Using LDA in GPAW 26.7.0, we will search for the strain along [100] under uniaxial stress at which the band gap of Ga3In3Se4S2 (Cm) comes to 0.441 eV, allowing a deviation of 0.010 eV. One detail to keep in mind is that the crystal structures were relaxed with r2SCAN+D3(BJ) before these calculations were made. Before you choose, check which settings are available. The calculations exist only for -3, -2, -1 and 0 %.

Starting at -2 %, the result is 0.410 eV. Too low so far. One run is not enough to tell the direction, so the next calculation is at -3 %, giving 0.336 eV. Because the last step took us away from the target, the next setting is -1 %, on the opposite side, giving 0.484 eV. Here no available setting hits the target. Between -2 % and -1 %, two neighbours, the results fall on either side of 0.441 eV, and both miss the tolerance. The nearest result comes from -2 %: 0.410 eV. A straight-line estimate puts the target at about -1.6 %.